Among 9 crystals of two elements, we calculate the density of one candidate at a time with PBE in the unnamed plane-wave code, looking for one within 0.4 g/cm³ of 1.9 g/cm³.

The mean atomic mass of every candidate is already known:

```
candidate           mean atomic mass (u)
TiTe2 (fluorite)                     101
Hf3Cu (Cu3Au type)                   150
MnB6 (Cmmm)                           17
MgC (Immm)                            18
HfBr (Cmmm)                          129
OsH2 (P4/mmm)                         64
Ca3O (I4/mmm)                         34
CoGe3 (Cu3Au type)                    69
PdCl4 (I4/mmm)                        50
```

Previous results give us a rule of thumb for crystals of two elements. When their mean atomic mass is higher, their density is mostly higher too, and this guides the choice. Hf3Cu goes first, and its density comes out at 12.7 g/cm³. The value lies above the target. A crystal with a lower mean atomic mass should help, so Ca3O (34 u) is next, giving 2.1 g/cm³. This is the crystal we were looking for.